Finding the pressure that gives Rb2HgF4 (I4/mmm) the wanted density

This memo describes a search for the pressure at which Rb2HgF4 (I4/mmm) has a density of 5.461 g/cm³, within 0.010 g/cm³. Each run is a calculation with AM05 in SIESTA. Only the settings 0, 0.5, 1, 1.5 and 2 GPa can be used for the calculations.

Starting at 0 GPa, the calculation gives 5.239 g/cm³.

With the result too low, the choice of the next setting follows from the fact that pressure raises the density. Running 0.5 GPa gives 5.297 g/cm³.

From the last two runs, a linear estimate places the target near 1.91 GPa. The run at 2 GPa, the nearest available setting, gives 5.458 g/cm³.

That is within the accepted range of the target, so the search finishes here.